## Which of the crystals that contain silicon has the wanted density

Which of 12 crystals that contain silicon has a density of 3.24 g/cm³, within 0.20 g/cm³? The density is calculated with RPBE in SIESTA, one candidate at a time.

The following table gives the known mean atomic mass of every candidate.

| candidate | mean atomic mass (u) |
|---|---|
| Mg2SiO4 (spinel) | 20 |
| La3Si2N3O4 (Immm) | 48 |
| TiMoSi3Ge (C2) | 50 |
| SiO2 (P4_12_12) | 20 |
| HfTaSi4 (F222) | 79 |
| HfTiSi2O8 (Immm) | 34 |
| SiO2 (P6_222) | 20 |
| ZrHfCo4Si4 (Cmmm) | 62 |
| Mo2SiGe3 (Amm2) | 73 |
| LaIrSi3 (I4mm) | 83 |
| Si2SnO6 (C2) | 30 |
| Zr3Ti2Si3 (P6_3/mcm) | 57 |

To choose among the candidates, we use what earlier results for crystals that contain silicon show: a higher mean atomic mass mostly comes with a higher density.

For ZrHfCo4Si4, the first candidate, the calculated density is 7.47 g/cm³. The value is too high. A lower mean atomic mass should help, so Mg2SiO4 (20 u) is next. Its result is 3.35 g/cm³. This crystal meets the target of 3.24 g/cm³, and the search stops after two runs.